Which of 10 sheets that contain oxygen has an ionisation energy of 7.81 eV, within 0.10 eV? To answer this, rVV10 calculations are run in VASP 6.6.1 on one candidate after another.

Earlier calculations provide the band gap of each candidate, and the table below summarises them.

```
candidate           form  band gap (eV)
Al2Si4O11   single layer           4.13
PbO             3 layers           1.56
ZnWO4       single layer           3.42
HfW2O8      single layer           3.75
NbBr2O      single layer           0.85
AuHO2           2 layers           1.29
PdPtTe4O10      2 layers           0.46
CaCl2O4     single layer           2.74
SnO         single layer           2.50
PbSeO3      single layer           3.50
```

Earlier results suggest a useful rule for sheets that contain oxygen: where the band gap is larger, the ionisation energy is mostly higher as well. The search followed this rule in choosing candidates. As a starting point, HfW2O8 is calculated, giving an ionisation energy of 9.01 eV. With the result too high, CaCl2O4 is chosen next for its smaller band gap of 2.74 eV. It gives 5.01 eV. By a linear estimate from the last two runs, the target lies at a band gap of about 3.45 eV. The calculation for the nearest remaining candidate, ZnWO4 with 3.42 eV, gives 7.74 eV. This value meets the target within the tolerance, so this crystal is the one being looked for.